# Adjusting the biaxial strain in the (100) plane until PdRuGe2 (Pmn2_1) has the required mean nearest-neighbour distance

I looked for the biaxial strain in the (100) plane at which the mean nearest-neighbour distance of PdRuGe2 (Pmn2_1) hits 2.4863 Å (tolerance 0.0010 Å), using PBE in Quantum ESPRESSO. Runs are only available at -1.5, -0.75, 0, +0.75 and +1.5 %.

The first run, at 0 %, gives 2.4930 Å. The value is too high, and since stretching a crystal usually moves its atoms apart, the next run uses -0.75 %. It gives 2.4859 Å. Close enough to 2.4863 Å, so that ends the search after two runs.